# Screening of films that contain phosphorus for electron affinity

Which of 12 films that contain phosphorus has an electron affinity of 3.5 eV, within 0.1 eV? The electron affinity is calculated for one candidate at a time with PBEsol+D3(BJ) in GPAW. Before these calculations, the structures were relaxed with PBEsol.

The table lists the band gap of each candidate as obtained in earlier calculations.

\begin{tabular}{lrrr}
\hline
candidate & crystal structure & film & band gap (eV) \\
\hline
Ga2PN(11-20) & P3m1 & 7.0 Å & 1.1 \\
Al2PN(11-20) & R3m & 3.4 Å & 2.7 \\
Ga2InAsP2(010) & Imm2 & 4.0 Å & 1.2 \\
LiZnP(110) & – & 8 Å, Li at the surface & 1.3 \\
Sr2InPO6(110) & Fm-3m & 10.9 Å & 0.3 \\
Al2GaAsP2(11-20) & P3m1 & 7.8 Å & 1.2 \\
In2PN(11-20) & P3m1 & 3.8 Å & 1.8 \\
In2SbP(11-20) & R3m & 4.4 Å & 1.5 \\
Ga4Sb2AsP(11-20) & – & 8 Å, P at the surface & 0.8 \\
In20Sb2As3P15(11-20) & – & 10 Å, Sb at the surface & 0.9 \\
GaInP2(11-20) & R3m & 8.0 Å & 1.3 \\
GaIn4P5(100) & Imm2 & 8.2 Å & 1.2 \\
\hline
\end{tabular}

For films that contain phosphorus, earlier results indicate that the electron affinity mostly falls as the band gap rises: a larger band gap usually means a smaller electron affinity. This informs the selection.

Calculation begins with Ga2InAsP2(010), whose electron affinity is 3.8 eV.

The value is too high. In2SbP(11-20) is calculated next, because its band gap of 1.5 eV is larger. The result is 3.5 eV.

This crystal meets the criterion, and the search concludes after two runs.